The question is at which share of Ir replaced by Ag the maximum atomic spin moment of Mn3IrN (Pm-3m) reaches 2.580 μB, within 0.020 μB. Calculations with PBE in Quantum ESPRESSO 7.5 provide the answer. Only the settings 0, 33.3, 66.7 and 100 % can be examined, as the runs are restricted to these values.

The search begins at 100 %, where the value is 2.979 μB. With the first run placed at one end of the range of settings and its result too high, the remaining candidates all lay on one side, and the following run, at 66.7 %, gave 2.869 μB. The previous step fell short of the target, so the setting was taken further, to 0 %, where the value is 2.578 μB. That result falls within the tolerance, which brought the search to an end. Interpolated between the runs, the setting for exactly 2.580 μB lies at about 0.5 %.